Locating a crystal of required elastic constant C11 among crystals that contain strontium

A crystal is sought among 12 crystals that contain strontium whose elastic constant C11 lies within 8 GPa of 366 GPa. The candidates are calculated in turn with MACE-MPA-0, run in MACE.

Values of volume per atom, known from earlier calculations, are as follows for each candidate.

| candidate | structure | volume per atom (Å³) |
|---|---|---|
| SrVS3 | P6_3/mmc | 20.96 |
| SrZrAl2O6 | P-3m1 | 12.41 |
| Sr3SiO | Pm-3m | 25.71 |
| Ba2SrHf3O9 | P-3m1 | 14.65 |
| Ba2SrZr3O9 | P4/mmm | 15.20 |
| BaSr2Hf3O9 | P-3m1 | 14.42 |
| SrCaRh3O8 | R3m | 13.70 |
| Sr4SeS3 | Pm-3m | 28.74 |
| Sr3BAsO3 | P6_3/mmc | 19.72 |
| SrB6 | Pm-3m | 10.43 |
| SrTiAl2O6 | P-3m1 | 11.54 |
| BaSrTi2O6 | Fm-3m | 12.70 |

For crystals that contain strontium, earlier results suggest that a larger volume per atom usually comes with a lower elastic constant C11, so the choice follows that trend.

The calculation for Sr4SeS3, the first candidate, gives an elastic constant C11 of 101 GPa. This is too low, so a crystal with a smaller volume per atom is taken next: SrCaRh3O8, with 13.70 Å³. It gives 175 GPa. Since the value falls short of the target, we turn to a crystal with a smaller volume per atom, SrB6 (10.43 Å³). Its result is 364 GPa. Its result lies within the tolerance, so this is the crystal that was looked for.